## Screening crystals of two elements for a chosen volume per atom

Goal: find, among 15 crystals of two elements, one with a volume per atom of 17.2 Å³ (±0.6 Å³). Each candidate is calculated in turn with RPBE in VASP.

The mean atomic mass is already known for each candidate:

```
candidate,mean atomic mass (u)
VO2 (rutile),28
MgO2 (rutile),19
AlAg (Pmmn),67
CrN (NiAs type),33
Cu2Te (Imm2),85
Cu2Te (I4_1/amd),85
SiO2 (rutile),20
RuSi (CsCl type),65
SnBi (rock salt),164
HfSi (Cmmm),103
FeSi (CsCl type),42
RuSb2 (Pnnm),115
ZrGe (NiAs type),82
SnC (P6_3mc),65
TiH2 (I4/mmm),17
```

The choice uses a trend from earlier results for crystals of two elements: where the mean atomic mass is higher, the volume per atom is mostly larger too.

First up: ZrGe, giving 22.1 Å³. Too high. A lower mean atomic mass should help, so RuSi (65 u) comes next and yields 12.8 Å³. A straight line through the last two results puts the target at a mean atomic mass of about 73 u. Closest among those left is AlAg (67 u), which gives 17.3 Å³. So this one matches 17.2 Å³, and the search ends here.